The aim is to find the biaxial strain in the (0001) plane that gives GaAsO4 (P3_121) a strain normal to the plane of 1.120 %, within 0.100 %. This is worked out with a series of calculations using SevenNet-l3i5 in SevenNet 0.13.0. The choice is limited to the settings that can actually be calculated, namely -2, -1, +1 and +2 %.

The search opens at +2 %, with a result of -1.142 %. The value so far is too low. Since a crystal that is stretched in a plane usually gets thinner across it, the next setting to try is -1 %, which gives 0.568 %. A straight line through the last two runs reaches the target at about -2.0 %. The nearest available setting is -2 %, which gives 1.139 %. This is close enough to the target of 1.120 %, and the search stops.